The question is which share of In replaced by Al brings the density of In4AsP3 (I2_12_12_1) to 3.70 g/cm³, with a tolerance of 0.10 g/cm³. It is answered with PET-MAD-S 1.6+D3(BJ) calculations in UPET 0.3.1. No runs can be made at settings other than 0, 12.5, 62.5, 87.5 and 100 %.

The initial run is at 0 %. It gives 5.01 g/cm³. The first run used the setting at one end of the range. Its value was too high. Only settings on one side are left, so 12.5 % is next. It gives 4.79 g/cm³. Fitting a straight line to the last two results puts the target near 74 %. The run is made at 62.5 %, the nearest available setting, giving 3.74 g/cm³. With this result the target of 3.70 g/cm³ is met within the tolerance, after three runs in total.